### Searching among crystals that contain iodine for a crystal with a given formation energy

Question: which of these 14 crystals that contain iodine reaches a formation energy of -1.405 eV/atom, within 0.020 eV/atom? I answer it by calculating candidates one by one with PBE in CP2K 2026.2.

For each candidate I already know the mean nearest-neighbour distance from earlier calculations:

| candidate | structure | mean nearest-neighbour distance (Å) |
|---|---|---|
| LiCuIBr | R3m | 2.566 |
| RbPbI3 | cubic perovskite | 3.475 |
| Rb2InAuI6 | P4/mmm | 3.194 |
| Cs2SnPbI6 | P4/mmm | 3.441 |
| Cs2PdI6 | I4/mmm | 3.067 |
| Na2CaIN | P4/mmm | 2.629 |
| Li2GaInI6 | Fm-3m | 3.234 |
| Li2PdI6 | I4/mmm | 2.977 |
| Ba2SbI | P4/mmm | 3.517 |
| Cs2Ge2I3Br3 | Pmmm | 3.120 |
| Cs2AlAgI6 | P4/mmm | 3.106 |
| Ti2InS4I | P4/mmm | 2.494 |
| CaNiPI | R3m | 2.649 |
| PbIBr | P4/nmm | 3.322 |

Earlier results for crystals that contain iodine show that those with a larger mean nearest-neighbour distance mostly have a lower formation energy. I use this to choose the next candidate.

I start with RbPbI3, whose formation energy comes out as -1.113 eV/atom. The value is too high, so the next candidate is Ba2SbI, with a larger mean nearest-neighbour distance of 3.517 Å. It yields -1.405 eV/atom. The result is within the tolerance, so this is the crystal I wanted.